# Finding the biaxial strain in the (100) plane that gives Zr2Sn2Se7S (Cm) a chosen density

For Zr2Sn2Se7S (Cm), we look for the biaxial strain in the (100) plane at which the density equals 5.91 g/cm³ within 0.01 g/cm³. Each run uses PBE+D3(BJ) in GPAW 26.7.0. The calculations cover only the settings -4.5, -3, -1.5 and 0 %.

The search opens with a run at 0 %. It yields 5.62 g/cm³. So far the value is too low. Given that stretching a crystal usually lowers its density, the search turns to −1.5 %, where the calculation yields 5.69 g/cm³. Still short of the target after a step in the right direction, we go on to −3 % and obtain 5.77 g/cm³. A straight line through the last two runs reaches the target at about −5.6 %. The nearest available setting is −4.5 %, and it gives 5.90 g/cm³. With this value inside the tolerance, the search stops. It takes four runs in all.

For reference, the next table gathers all of these runs in the sequence in which they were performed.

| strain (%) | density (g/cm³) |
|---|---|
| 0 | 5.62 |
| −1.5 | 5.69 |
| −3 | 5.77 |
| −4.5 | 5.90 |